**Tuning the mean nearest-neighbour distance of ScN (rock salt) by share of Sc replaced by Al**

Which share of Sc replaced by Al gives ScN (rock salt) a mean nearest-neighbour distance of 2.022 Å, within 0.010 Å? Runs with PET-OMAD-S in UPET 0.3.1 are used to find it. Runs are available only at 0, 25, 50, 75 and 100 %.

The first setting is 75 %. It gives 2.094 Å. This is too high. One run does not show which way to go, so a second run is made at 25 %. It gives 2.193 Å. The direction was wrong. At 100 %, on the other side, the result is 2.023 Å. This value lies close enough to the target of 2.022 Å. The search is complete.